The aim is to identify which of 13 crystals of space group R3m has a minimum direct gap of 1.15 eV within 0.07 eV. Candidates are calculated one after another with PBE in CP2K. Relaxed structures from PBE+D3(BJ) served as input for the calculations reported here. Known values of the mean atomic mass for the candidates are collected in the table below.

```
candidate   mean atomic mass (u)
TaMo2SbO11                  44.7
YBiTe3                     136.1
ScSbTeSe2                   90.5
WTeSe                      130.1
MoTeSe                     100.8
Hf2BrN2Cl                   83.4
NbBiC2                      81.5
WMoS4                       68.0
TaVMo2O11                   40.0
Bi2TeSeO                   128.1
TaNbMo2O11                  42.8
ZrHfN2Cl2                   61.4
MoS2                        53.4
```

Earlier results for crystals of space group R3m show that those with a higher mean atomic mass mostly have a smaller minimum direct gap. This is used to guide the choice of candidates.

A first calculation is made for TaMo2SbO11, yielding 2.79 eV. A higher mean atomic mass is sought in the next candidate because the last result lies above the target. This leads to Bi2TeSeO, with 128.1 u, which gives 1.14 eV. The search ends here, since this crystal reaches the target of 1.15 eV within the tolerance after two runs.